# The pressure at which GaNiCuPd (F-43m) attains a chosen lattice parameter a

Here the question is at which pressure the lattice parameter a of GaNiCuPd (F-43m) comes to 5.840 Å (within 0.010 Å). Calculations with CHGNet 0.3.0 in the chgnet package provide the answer. Runs are available at 0, 2.5, 5 and 10 GPa and at no other settings.

A first run at 0 GPa returns 5.930 Å.
The value so far is too high. Since pressure usually shortens the lattice parameters, the next run moved to 2.5 GPa, which gave 5.898 Å.
A straight line through the last two runs reaches the target at about 7.0 GPa. The nearest available setting is 5 GPa, which gives 5.870 Å.
Following a straight line through the two most recent runs, we expect the target around 7.7 GPa. At 10 GPa, the nearest available setting, we obtain 5.822 Å.
The search ends without a match. Settings 5 GPa and 10 GPa are neighbours, and their results bracket the target of 5.840 Å without either falling within the tolerance. The closest is 10 GPa, with 5.822 Å. Interpolating linearly between them puts the target at roughly 8.1 GPa.